Task: find the thickness of a hydrogen-capped film with (001) faces at which the electron affinity of Si (diamond) reaches 3.80 eV, within 0.03 eV. Each trial is a PBE calculation in ABINIT. Runs can only be set up at the following settings: 5.5, 8.2, 10.9 and 13.7 Å.

The search begins at 5.5 Å, which gives 3.37 eV. Since the starting setting was an extreme one and its result came out too low, the search can only move in one direction. Trying 8.2 Å gives 3.66 eV. The last step went the right way but not far enough, so the next run is at 10.9 Å. It gives 3.81 eV. Since this is within the tolerance, no further runs are needed. In total the search took three runs.